**A target effective electron mass among crystals that contain phosphorus**

The goal is to find, among 15 crystals that contain phosphorus, a crystal whose effective electron mass is 0.35 mₑ to within 0.02 mₑ. The effective electron mass was computed with PBEsol in VASP, candidate by candidate. For each candidate, the band gap is already available from earlier calculations:

\begin{tabular}{lrr}
\hline
candidate & structure & band gap (eV) \\
\hline
VIn2PO8 & Amm2 & 2.8 \\
Al2Ga4PN5 & P1 & 1.3 \\
Ga3SbP2 & I-4m2 & 0.4 \\
Ga3CuP2Se2 & P-4m2 & 0.4 \\
LiIn3P2Te2 & P-4m2 & 0.7 \\
Al2In3As2P3 & Cm & 0.9 \\
AlGa3TlP5 & R3m & 0.6 \\
AlGa3InAs4P & Cm & 0.5 \\
Rb2BaMgP2O8 & P-3m1 & 5.2 \\
Li9PN2 & R-3m & 1.0 \\
AlGaIn3AsP4 & Cm & 0.8 \\
Li4Mg4As3P & P-43m & 1.2 \\
Cs4P3Cl3 & Cm & 0.6 \\
K4Mg4Sb3P & I4mm & 1.3 \\
Al5GaSb4P2 & Cm & 0.4 \\
\hline
\end{tabular}

Looking at earlier results for crystals that contain phosphorus, those with a larger band gap tend to have a larger effective electron mass. I used that to pick candidates.

Starting with Ga3SbP2, the calculated effective electron mass is 0.07 mₑ. Too low means going to a larger band gap. For Li9PN2 (band gap 1.0 eV) the result is 0.36 mₑ. This one meets the target of 0.35 mₑ, so the search ends here after two runs.